## Screening crystals of two elements for a target density of states near the Fermi level

Among 9 crystals of two elements, the aim is to find one with a density of states near the Fermi level of 0.52 states/eV per atom, within 0.02 states/eV per atom. The density of states near the Fermi level is calculated with OFR2 in VASP, one candidate at a time. Before these calculations, all structures had been relaxed with r2SCAN+D3(BJ).

The table below lists the candidates together with their mean atomic mass, which is already known.

```
candidate	structure	mean atomic mass (u)
TaSe2	R-3m	113.0
PtSe2	CdI2 type	117.7
HfTe2	CdI2 type	144.6
NbTe2	C2/m	116.0
NbTe2	CdI2 type	116.0
TaSe2	P6_3/mmc	113.0
TaS2	CdI2 type	81.7
Sb2Te	P-3m1	123.7
In2Te3	R-3m	122.5
```

In crystals of two elements, the density of states near the Fermi level and the mean atomic mass have mostly varied in opposite directions in earlier results. The search relies on this tendency when choosing candidates.

The first candidate is Sb2Te. Its density of states near the Fermi level comes out as 0.07 states/eV per atom. Too low a value calls for a lower mean atomic mass. The candidate TaS2, with 81.7 u, is calculated next and gives 0.53 states/eV per atom. It meets the target of 0.52 states/eV per atom within the tolerance. The search ends after two runs.